### Locating the pressure that gives SN (P2_1/c) a chosen maximum zone-centre phonon frequency without LO shift

Calculations with HSE06+D3, run in VASP, are used to find the pressure at which SN (P2_1/c) has a maximum zone-centre phonon frequency without LO shift of 1018.9 cm⁻¹ to within 1.0 cm⁻¹. No settings other than 0, 1.5, 3 and 6 GPa are available for calculation.

First run: 1026.8 cm⁻¹ at 6 GPa. Too high at the first, end-of-range setting. That leaves settings on one side only. The next, 1.5 GPa, gives 1012.7 cm⁻¹.

A linear estimate from the last two runs puts the target near 3.5 GPa. The closest setting available, 3 GPa, gives 1018.5 cm⁻¹. That meets the target of 1018.9 cm⁻¹ within the tolerance, and the search stops after three runs.